The search covered 9 films with (11-20) faces, and the aim was an ionisation energy of 5.15 eV, within 0.08 eV. The ionisation energy was obtained for each candidate in turn with PBEsol in VASP 6.6.1. Values of the band gap, known for each candidate from earlier work, are given in the table below.

```
candidate         crystal structure             film  band gap (eV)
NaS(11-20)                 P6_3/mmc            4.5 Å           1.76
Cd2AsCl(11-20)                 P3m1            8.9 Å           0.70
GaBP2(11-20)                   P3m1            7.0 Å           0.89
Mg3HgTe3S(11-20)               P3m1            4.5 Å           2.41
Sc2SeC(11-20)                   R3m            5.6 Å           0.72
Sn(11-20)                       R-3  7.0 Å, H-capped           0.71
BaSrI2F2(11-20)                R-3m            8.5 Å           3.26
NaInS2(11-20)                  R-3m            3.8 Å           2.62
ZnCdTe2(11-20)                 P3m1            6.6 Å           1.92
```

In choosing among the candidates, use was made of earlier results for films with (11-20) faces: those with a larger band gap had mostly shown a higher ionisation energy.

The search began with BaSrI2F2(11-20), which gave 5.65 eV. The value lay above the target. The next candidate therefore had a smaller band gap: NaInS2(11-20), with 2.62 eV, which gave 5.83 eV. With NaInS2(11-20), the search moved away from the target, contrary to the rule of thumb. The band gap clearly did not account for everything, and the search continued. As the value was above the target, ZnCdTe2(11-20) was calculated next, having a smaller band gap, 1.92 eV. It gave 5.47 eV. This was too high, so a crystal with a smaller band gap was taken next: GaBP2(11-20), whose band gap was 0.89 eV. It gave 5.18 eV. The crystal examined last was accordingly the one being looked for.